Biaxial strain in the (001) plane needed for a chosen mean nearest-neighbour distance in AuPdSn8 (C222)

At which biaxial strain in the (001) plane does the mean nearest-neighbour distance of AuPdSn8 (C222) reach 2.8161 Å, within 0.0008 Å? We answer this with r2SCAN calculations in VASP. The available settings are -2.25, -1.5, -0.75 and 0 %. No other settings can be run.

A first calculation at -1.5 % returns 2.8050 Å.

So far the result is too low. We know that stretching a crystal usually moves its atoms apart. This points to 0 %, which gives 2.8163 Å. This is within the tolerance, so the search ends.